This memo records a search for the thickness of a film with (010) faces at which Y2Al3SiSn (Cm) has a density of states near the Fermi level of 0.53 states/eV per atom, within 0.01 states/eV per atom, using PBEsol in SIESTA. Only the settings 4.1, 6.2, 8.2 and 10.3 Å can be run.

The search starts at 4.1 Å, which gives 0.64 states/eV per atom. First run at an extreme setting: value too high. Remaining settings are all on one side. Next run: 6.2 Å, result 0.62 states/eV per atom.

The last step went in the right direction but not far enough. The next run is at 8.2 Å, further on. It gives 0.53 states/eV per atom. The target of 0.53 states/eV per atom is met within tolerance, and the search stops here.